The aim is to find the biaxial strain in the (001) plane at which the volume per atom of Ba2TaIrO6 (P4/mmm) reaches 14.26 Å³, within 0.05 Å³. This is determined by calculations with PBEsol in GPAW. No settings other than 0, +1.5, +3 and +4.5 % are accessible in the calculations.

At +1.5 %, the first calculation yielded 13.62 Å³. Because stretching a crystal usually gives it more volume, a result that is too low indicates on which side the next setting lies. +3 % was therefore run, giving 13.95 Å³. Joining the last two results by a straight line puts the target at roughly +4.4 %. At +4.5 %, the nearest available setting, the result was 14.29 Å³. The target of 14.26 Å³ is thereby met within the tolerance, and the search was stopped.